## Finding the pressure that gives Al2SbP (R3m) a chosen mean nearest-neighbour distance

The task is to find the pressure at which Al2SbP (R3m) has a mean nearest-neighbour distance of 2.43 Å, to within 0.01 Å. The calculations use r2SCAN in VASP 6.6.1. Only the following settings are available for runs: 0, 2, 4, 6 and 8 GPa.

The run at 6 GPa comes first and gives 2.40 Å.

Here pressure usually brings the atoms closer together. With the value so far too low, that places the next run at 2 GPa, and the result there is 2.43 Å. The value falls within the tolerance, so no further runs are needed. In all, the search took two runs.